The task is to determine the pressure that brings the maximum atomic spin moment of Ga2FeTe4 (P-42m) to 2.858 μB ± 0.008 μB, by calculations with PBEsol in GPAW. The geometries come from an earlier relaxation with PBE. Runs can be performed at 0, 1.5, 3 and 6 GPa and at no other settings.

Starting at 0 GPa, the calculation returns 3.013 μB. A value too high at the extreme setting leaves settings on one side only. Of these, 1.5 GPa comes next. Its result is 2.973 μB. A straight line through the last two runs reaches the target at about 5.8 GPa. The nearest available setting is 6 GPa, which gives 2.856 μB. The search ends here, after three runs. The result is within the tolerance.